**Search of crystals that contain ruthenium for a crystal of given maximum zone-centre phonon frequency without LO shift**

I search 12 crystals that contain ruthenium for a maximum zone-centre phonon frequency without LO shift of 158 cm⁻¹ ± 20 cm⁻¹, calculating one candidate after another with MACE-MPA-0 in MACE. The mean atomic mass is already known for each candidate, as listed below.

```
candidate,mean atomic mass (u)
TiPdRuSi6 (P3m1),47.1
NiPtRu2 (P4mm),114.0
IrRuO4 (Cmmm),59.5
Ni2PtRuGe4 (Pm),88.0
NbRu3O8 (R-3),43.7
HfRuPb2O6 (P4mm),79.0
TaRuGe2 (Heusler),106.8
RbRu2BiO6 (P4/mmm),59.3
TaCo2Ru (P4/mmm),100.0
Al6CuRu2 (C2/m),47.5
Ni4Ru4Si5Ge3 (Pm),62.3
Cr2PdRuP4 (P-3m1),54.4
```

Guide for the choice: in earlier results for crystals that contain ruthenium, crystals with a higher mean atomic mass have mostly had a lower maximum zone-centre phonon frequency without LO shift. First, Al6CuRu2: 403 cm⁻¹. Above the target, so the next candidate should have a higher mean atomic mass. Ni2PtRuGe4, at 88.0 u, gives 261 cm⁻¹. The result is above the target. Next is TaCo2Ru, whose mean atomic mass is higher at 100.0 u. It gives 189 cm⁻¹. A straight line through the last two results puts the target at a mean atomic mass of about 105.2 u. Of those left, TaRuGe2 comes nearest (106.8 u), and it gives 164 cm⁻¹. This crystal fits the requirement. Search complete.